At which pressure does the mean nearest-neighbour distance of GaInBi2O6 (P-6m2) reach 2.078 Å, to within 0.001 Å? Calculations with PET-MAD-S 1.6 in UPET 0.3.1 are used to find out. Only the settings 0, 1.5, 3 and 6 GPa are available for calculation.

At 0 GPa, the starting point, the result is 2.092 Å. As things stand the result is too high. We know that pressure usually brings the atoms closer together, and this points towards 1.5 GPa. That setting gives 2.085 Å. The last two points, joined by a straight line, reach the target at about 3.0 GPa. The closest available setting, 3 GPa, gives 2.079 Å. The value lies inside the tolerance, so the search finishes with three runs.